The question is which of 11 boron vacancies in crystals that contain boron has a defect formation energy of 3.176 eV, within 0.100 eV. The defect formation energy is calculated with PET-MAD-S 1.6 in UPET 0.3.1, for one candidate at a time.

The following table collects known values. It lists the outward shift of the neighbours of each candidate, as found in earlier calculations.

```
candidate  crystal structure                                     defect  mean outward shift of neighbours (Å)
LiGeB4                  Pmmm  B vacancy (site 1 of 2), cell of 23 atoms                                  0.26
WB2                 P6_3/mmc  B vacancy (site 1 of 3), cell of 47 atoms                                  0.01
TaWB2                   R-3m                B vacancy, cell of 27 atoms                                  0.04
TiNbB2                  Amm2  B vacancy (site 2 of 2), cell of 27 atoms                                  0.11
Ru2B3               P6_3/mmc  B vacancy (3-fold site), cell of 39 atoms                                 -0.06
NbWB4                  P-6m2  B vacancy (site 2 of 6), cell of 47 atoms                                  0.07
GaB2As3                 Imm2                B vacancy, cell of 29 atoms                                 -0.01
Ga3BSbP3                P3m1                B vacancy, cell of 31 atoms                                 -0.24
ScVB4                   Pmmm  B vacancy (site 1 of 2), cell of 23 atoms                                  0.04
W2B                   I4/mcm                B vacancy, cell of 23 atoms                                 -0.02
LuNi2B2C              I4/mmm                B vacancy, cell of 29 atoms                                 -0.15
```

Earlier work on boron vacancies in crystals that contain boron gives a rule. A larger outward shift of the neighbours mostly means a higher defect formation energy. The search follows this rule. The first candidate is the B vacancy in NbWB4. Its defect formation energy comes out as 2.920 eV. This lies below the target. A crystal with a larger outward shift of the neighbours is tried next: the B vacancy in TiNbB2, at 0.11 Å. The result is 3.177 eV. That matches the target. No further crystal needs to be checked.